The aim of this part was to find the biaxial strain in the (110) plane at which the density of LaAlO3 (cubic perovskite) reached 6.94 g/cm³, within 0.03 g/cm³. To answer this, calculations were run with PBEsol in VASP 6.6.1. For this question, the available settings were -3, -1.5, 0, +1.5 and +3 %, and each run used one of these values.

The search began at 0 %, with a result of 6.62 g/cm³. At this point the value was too low. From physics, stretching a crystal usually lowers its density. Following this, -3 % was run next and gave 6.92 g/cm³. The result was within the tolerance, and the search ended here after two runs.